# Finding a target band gap among crystals that contain nitrogen

Starting from 9 crystals that contain nitrogen, candidates were calculated one by one with GLLB-SC in GPAW 26.7.0 to find one with a band gap of 2.0 eV, within 0.1 eV. The crystal structures had been relaxed with PBEsol before these calculations.

The mean atomic mass of every candidate was already known and is listed below.

\begin{tabular}{lr}
\hline
candidate & mean atomic mass (u) \\
\hline
GaAlN2 (Pm) & 31.18 \\
GaAlN2 (Pmn2\_1) & 31.18 \\
AgNO3 (R-3c) & 33.97 \\
HfSiGe4N8 (R3m) & 43.51 \\
Zr3N4 (Fd-3m) & 47.10 \\
AlIn5N6 (Cm) & 57.09 \\
Hf2GeN4 (P2\_1/m) & 69.38 \\
Zr2Si2GeSnN8 (Pm) & 38.72 \\
GaIn3N4 (C2/m) & 58.78 \\
\hline
\end{tabular}

Earlier results for crystals that contain nitrogen showed that those with a higher mean atomic mass mostly had a smaller band gap. This guided the choice of candidates.

The search began with GaAlN2 (Pm), whose band gap came out as 3.5 eV. Being too high, this pointed to a crystal with a higher mean atomic mass. The choice was HfSiGe4N8, with 43.51 u, and it gave 3.1 eV. The result was above the target, and the next candidate was chosen with a higher mean atomic mass. This was AlIn5N6 (57.09 u), which gave 0.9 eV. From the last two results, a straight line pointed to a mean atomic mass of about 50.30 u. The remaining crystal closest to this was Zr3N4, with 47.10 u. Its result was 2.0 eV. The search ended here, since this crystal was the one being looked for.